Which of 10 crystals that contain niobium has a bulk modulus of 58 GPa, within 5 GPa? The bulk modulus is calculated for one candidate at a time with PET-MAD-S 1.6+D3(BJ) in UPET.

The candidates and their volume per atom, as found in earlier calculations, are as follows.

```
candidate	structure	volume per atom (Å³)
TaNbP2	Pc	15.579
Li2NbAgS4	P-42m	26.797
TaNb2VO10	P1	13.346
AgNbO3	Fd-3m	14.009
NbIr2BiS8	Pmn2_1	20.492
Nb4As3P	C2	16.857
NbReMo2S8	Imm2	18.069
Sr2NbInN4	C2/m	13.947
Ta3NbP4	C2	15.499
NbReMoS6	Cm	18.098
```

For crystals that contain niobium, earlier results suggest that the bulk modulus is mostly lower where the volume per atom is larger. The choice of candidates follows this trend.

First, Sr2NbInN4 is calculated. Its bulk modulus is 155 GPa. The result is above the target. The next candidate, NbIr2BiS8, has a larger volume per atom of 20.492 Å³ and gives 38 GPa. A straight line through the last two results puts the target at a volume per atom of about 19.373 Å³. Among the crystals left, NbReMoS6 comes nearest, at 18.098 Å³, and gives 52 GPa. By a linear estimate from the last two results, the target lies near a volume per atom of 17.072 Å³. The closest remaining candidate is Nb4As3P (16.857 Å³), which gives 165 GPa. A linear estimate places the target at a volume per atom of about 18.032 Å³. The nearest candidate still available is NbReMo2S8, with 18.069 Å³, and its result is 58 GPa. That matches the target of 58 GPa, and the search stops with this crystal.